## Search over share of Al replaced by In for a target volume per atom in AlCuO2 (R-3m)

At which share of Al replaced by In does the volume per atom of AlCuO2 (R-3m) come to 13.62 Å³, within 0.20 Å³? Calculations with PBEsol in VASP are used to answer this. The available settings were limited to 0, 33.3, 66.7 and 100 %.

At 33.3 %, the first run yields 11.08 Å³. This is too low, and one run does not show which way to go, so a second run is made at 0 %. It gives 9.93 Å³. The wrong direction was taken, so 100 %, on the other side, is tried next. It yields 13.69 Å³. Here the target of 13.62 Å³ is met within the tolerance, after three runs in total.

The table that follows gives every run in the sequence in which it was carried out.

```
share replaced (%),volume per atom (Å³)
33.3,11.08
0,9.93
100,13.69
```